Which of these 14 crystals of four elements has a volume per atom of 15.02 Å³, to within 0.60 Å³? To find out, we calculate the volume per atom for one candidate at a time, using r2SCAN in VASP.

For each candidate, the mean atomic mass is already available. The table below lists it.

```
candidate            mean atomic mass (u)
TaNb2AlW4 (P4/mmm)                    141
InAuPdBi (F-43m)                      157
CaZnHgS3 (P3m1)                        67
NaLaHf2O6 (P4/mmm)                     61
Mg3Zn2CdO6 (Pm)                        34
MgCd3Se2S2 (R3m)                       73
Ta4AlTe4Se4 (F-43m)                   121
Zn3CdTeSe3 (R3m)                       84
SrPdS2O (Cmcm)                         55
In2CdSiAs4 (I-42m)                     84
HfTaNbC3 (Imm2)                        81
YScIn2N4 (Cm)                          52
TiAlCuPt (F-43m)                       83
ZrTiVN3 (P-3m1)                        39
```

Let us use what is already known about crystals of four elements. For these crystals, earlier results show that a higher mean atomic mass mostly comes with a larger volume per atom, and this helps us decide which candidate to try.

To begin, we calculate CaZnHgS3 and obtain a volume per atom of 25.34 Å³. Since the value exceeds the target, the next candidate should have a lower mean atomic mass. The calculation for ZrTiVN3, whose mean atomic mass is 39 u, gives 10.07 Å³. Joining the last two results with a straight line points to a mean atomic mass near 48 u. We choose YScIn2N4, whose mean atomic mass of 52 u is closest, and get 12.89 Å³. A straight line through the last two results puts the target at a mean atomic mass of about 62 u. Of the candidates left, NaLaHf2O6 comes nearest, with 61 u, and it gives 13.52 Å³. The search has now run its course without finding the crystal it was looking for. Based on the results and the rule we followed, the mean atomic mass of that crystal should lie between 61 u and 67 u. The remaining candidates all lie outside this range. For reference, the closest result was that of NaLaHf2O6, at 13.52 Å³.